Which of the crystals of space group C2 has the wanted band gap

The question was which of 11 crystals of space group C2 reaches a band gap of 4.405 eV within 0.200 eV, and we answered it by calculating one candidate at a time with SCAN in VASP 6.6.1. Each structure was first relaxed with PBEsol, and these calculations started from the result.

The mean atomic mass, already known for every candidate, is listed below.

| candidate | mean atomic mass (u) |
|---|---|
| SnSiO4 | 35.1 |
| SiSnSe4 | 77.1 |
| TiGe2O6 | 32.1 |
| SiSnS4 | 45.8 |
| HfW2O6 | 71.4 |
| Si3Pb3N8 | 58.4 |
| ZrHf3Sn2O2 | 112.0 |
| TaNb3P4 | 72.9 |
| CrCdSi | 64.2 |
| Sc2Al2GaInN6 | 34.4 |
| Li2TaNbO6 | 38.4 |

In earlier results for crystals of space group C2, the band gap was mostly smaller where the mean atomic mass was higher. The search uses this as a guide. For Si3Pb3N8, the first candidate, the band gap is 0.000 eV. This is too low, so we turned to a crystal with a lower mean atomic mass: TiGe2O6, whose mean atomic mass is 32.1 u, gives 4.530 eV. That is close enough to the target, 4.405 eV, and the search ends with this crystal after two runs.